To find out which share of Ga replaced by Al gives Ga4SbAs2P (Cm) a band gap of 0.349 eV, within 0.050 eV, we carry out a series of rev-vdW-DF2 calculations in CP2K. The crystal structures had been relaxed beforehand with PBEsol. Calculations are available only at the following settings: 0, 25, 50, 75 and 100 %.

A first calculation at 75 % yields 0.839 eV.

This is too high, and from one run alone we cannot tell which way to go. A second run at 50 % gives 0.501 eV.

The last step went the right way but not far enough, so we go on to 0 %, which gives 0.000 eV.

Following a straight line through the previous two results leads to about 35 %, so the next run is at 25 %. It gives 0.353 eV.

That is close enough to the target of 0.349 eV, and the search stops.

To summarise the procedure, the runs are set out below in the order in which they were carried out.

| share replaced (%) | band gap (eV) |
|---|---|
| 75 | 0.839 |
| 50 | 0.501 |
| 0 | 0.000 |
| 25 | 0.353 |